We look for the strain along [001] under uniaxial stress that brings the density of TiN (rock salt) to 5.366 g/cm³, allowing a deviation of 0.006 g/cm³. Each run uses PET-OMat-S in UPET. Only the settings -2, -1, 0, +1 and +2 % are available for the runs, so the answer has to be one of these.

At 0 %, the first calculation gives 5.339 g/cm³. The value so far is too low. Since stretching a crystal usually lowers its density, the next setting to try is -1 %, which gives 5.368 g/cm³. This meets the target of 5.366 g/cm³ within the tolerance, and the search ends. If we interpolate between the runs, exactly 5.366 g/cm³ corresponds to about -0.93 %.